**Selecting from crystals that contain mercury by effective electron mass**

Which of these 11 crystals that contain mercury has an effective electron mass of 0.625 mₑ, within 0.030 mₑ? We calculate the effective electron mass with PW91 in SIESTA, one candidate at a time.

The following table gives the band gap for each candidate, as obtained in earlier calculations.

| candidate | band gap (eV) |
|---|---|
| Cs2HgPdICl5 (I4mm) | 1.038 |
| Rb2HgF4 (I4/mmm) | 2.238 |
| Mg3Hg2SeS4 (R3m) | 0.515 |
| ZnHgSe2O8 (Pm) | 1.166 |
| Cs2HgPdI3Cl3 (Fmm2) | 0.934 |
| ZnBe2Cd4HgSe8 (Cm) | 0.775 |
| ZnHgS2O8 (Pm) | 2.391 |
| Zn4HgS5 (R3m) | 0.923 |
| CdHgS2 (Pmn2_1) | 0.394 |
| Cs2HgPdI5Cl (Fmm2) | 0.739 |
| ZnCdHg2S4 (Pm) | 0.449 |

We can use what is known about crystals that contain mercury. In earlier results, those with a larger band gap mostly had a larger effective electron mass, and we choose the next candidate accordingly.

1. For Zn4HgS5, our first candidate, the calculation gives 0.142 mₑ.
2. The result is below the target, so the next candidate should have a larger band gap. We take Rb2HgF4, whose band gap is 2.238 eV, and get 0.639 mₑ.

That is within the tolerance, so this crystal is the one we wanted.